Calculations with PBE in VASP 6.6.1 were used to find the pressure at which MgZn2Cd2S5 (R3m) has a lattice parameter a of 3.97 Å, within 0.01 Å. The settings at which runs are possible are limited to 0, 2, 4 and 6 GPa.

The search was started at 4 GPa, where 3.93 Å was obtained. The run so far gave a value that is too low, and pressure usually shortens the lattice parameters. This points towards 0 GPa, which was run next and gave 4.01 Å. A linear estimate from the last two runs puts the target at about 2.0 GPa, so the nearest setting available, 2 GPa, was used next. It gave 3.97 Å. The tolerance is met by this value, so the search was concluded.

All runs described above are listed below in the order in which they were made.

```
pressure (GPa),a (Å)
4,3.93
0,4.01
2,3.97
```